The question is which of 11 crystals that contain tin has a band gap of 0.549 eV, within 0.100 eV. We calculate the band gap one candidate at a time, with PBEsol in Quantum ESPRESSO. Before these calculations, the structures had been relaxed with a different method, PBE. We already know the mean atomic mass of all candidates, as follows.

```json
[
  {"candidate": "NiPdSn2", "structure": "P2_1/m", "mean atomic mass (u)": 100.6},
  {"candidate": "ZrNiSn", "structure": "P-62m", "mean atomic mass (u)": 89.5},
  {"candidate": "Ba2ZrSnO6", "structure": "P4/mmm", "mean atomic mass (u)": 58.1},
  {"candidate": "SiGeSn2O8", "structure": "Pm", "mean atomic mass (u)": 38.8},
  {"candidate": "MnAuSn", "structure": "half-Heusler", "mean atomic mass (u)": 123.5},
  {"candidate": "Rb2SnCl6", "structure": "Fm-3m", "mean atomic mass (u)": 55.8},
  {"candidate": "Ge3SnTe2S2", "structure": "Pm", "mean atomic mass (u)": 82.0},
  {"candidate": "ZnCdSnPb2Se5", "structure": "Cm", "mean atomic mass (u)": 110.6},
  {"candidate": "CuAg2Sn", "structure": "Pmm2", "mean atomic mass (u)": 99.5},
  {"candidate": "Cu3Ag3Sn2", "structure": "R3m", "mean atomic mass (u)": 94.0},
  {"candidate": "Si3SnO8", "structure": "C2/m", "mean atomic mass (u)": 27.6}
]
```

We are guided by earlier results for crystals that contain tin, in which those with a higher mean atomic mass mostly show a smaller band gap. For Si3SnO8, the first candidate, the band gap is 3.017 eV. We are above the target, so we move to a higher mean atomic mass and take Cu3Ag3Sn2 (94.0 u). The result is 0.000 eV. The straight line through the two most recent results meets the target at a mean atomic mass near 81.9 u. So Ge3SnTe2S2 is next, at 82.0 u, and it gives 0.571 eV. So this is the crystal in question, and no further candidates need to be checked.